Among 11 crystals with the wurtzite structure, one with a band gap of 2.0 eV (tolerance 0.1 eV) is sought. Each candidate is calculated in turn with PBE0 in PySCF 2.15.1. All structures had been relaxed with PBEsol first. Candidates with their known mean atomic mass:

```
candidate,mean atomic mass (u)
InP,73
GaSb,96
CdS,72
BSb,66
CuCl,49
MgSe,52
BP,21
HgS,116
ZnS,49
AlP,29
BAs,43
```

Guide: for crystals with the wurtzite structure, earlier results show a smaller band gap mostly where the mean atomic mass is higher. The first run, for BAs, gives 2.5 eV. To come down, the search turns to a higher mean atomic mass: MgSe (mean atomic mass 52 u) yields 4.2 eV. The rule of thumb fails for MgSe: its result is further from the target. Mean atomic mass does not settle it, so the search continues. To come down, the search turns to a higher mean atomic mass: HgS (mean atomic mass 116 u) yields 0.8 eV. A linear estimate places the target near a mean atomic mass of 93 u. Of the remaining candidates, GaSb (96 u) is closest and yields 1.3 eV. A straight line through the last two results puts the target at a mean atomic mass of about 68 u. Nearest among those left is BSb (66 u), which gives 2.0 eV. This matches 2.0 eV within the tolerance, so this crystal is the one looked for.